Calculations with GPAW 26.7.0 at the r2SCAN level are employed to determine the pressure at which the lattice parameter a of SiC (P6_3mc) equals 3.071 Å within 0.002 Å. Only the settings 0, 3, 6 and 9 GPa are accessible to the calculations, which restricts the comparison to these points.

The search begins at 0 GPa, where the result is 3.084 Å.

The result so far was too high, and since pressure usually shortens the lattice parameters, the next run used 6 GPa, which gave 3.058 Å.

The last two results, joined by a straight line, point to a setting of about 3.0 GPa. The nearest one, 3 GPa, gives 3.071 Å.

This value is within the tolerance of the target, so no further runs were needed, and the search was complete after three runs.